This part of the report searches 14 crystals of the CsCl type for one with a maximum zone-centre phonon frequency without LO shift of 204.9 cm⁻¹, within 6.0 cm⁻¹, and the maximum zone-centre phonon frequency without LO shift of each candidate is calculated in turn with HSE06 in the unnamed plane-wave code.

The following table summarises the volume per atom of each candidate as known from earlier calculations.

\begin{tabular}{lr}
\hline
candidate & volume per atom (Å³) \\
\hline
TaPd & 16.538 \\
CuPd & 13.527 \\
VMo & 14.067 \\
AlNi & 11.744 \\
FeCo & 11.807 \\
CoW & 13.581 \\
AlRu & 13.132 \\
AgRu & 15.131 \\
CoNi & 11.492 \\
ZrCo & 17.041 \\
PtRu & 14.520 \\
VPt & 15.405 \\
VRh & 14.104 \\
CoMo & 13.497 \\
\hline
\end{tabular}

For crystals of the CsCl type, earlier results indicate that a larger volume per atom usually goes together with a lower maximum zone-centre phonon frequency without LO shift. This helped in deciding which candidate to try.

I started with CoNi, and its maximum zone-centre phonon frequency without LO shift comes out as 237.4 cm⁻¹. As this is too high, a crystal with a larger volume per atom was needed, so FeCo (volume per atom of 11.807 Å³) came next and gave 274.9 cm⁻¹. The value for FeCo moved away from the target instead of toward it, so the volume per atom is not the whole story, and further candidates were tried. Since the result is too high, I chose a crystal with a larger volume per atom next, namely CuPd (13.527 Å³), and it gives 207.9 cm⁻¹. Since this result lies within the tolerance, this crystal is the one being looked for, and the search was complete after three runs.